# TiSiC2 (R3m): the maximum zone-centre phonon frequency without LO shift as a function of the biaxial strain in the (0001) plane

At which biaxial strain in the (0001) plane does the maximum zone-centre phonon frequency without LO shift of TiSiC2 (R3m) reach 753 cm⁻¹, within 1 cm⁻¹? Calculations with PET-OMat-S+D3(BJ) in UPET 0.3.1 are used to find out. Results can be obtained at -1.5, -0.75, 0, +0.75 and +1.5 %, but not at intermediate settings.

The first run, at -0.75 %, gives 764 cm⁻¹.

This is too high, and one run does not show which direction to take. A second run at +0.75 % gives 751 cm⁻¹.

Since the target falls between the values at -0.75 % and +0.75 %, 0 % is tried next. It gives 757 cm⁻¹.

The results for 0 % and +0.75 %, two neighbouring settings, enclose the target of 753 cm⁻¹, yet neither is within the tolerance. No setting is found. The best available is +0.75 %, with 751 cm⁻¹. Linear interpolation between the two suggests about +0.50 %.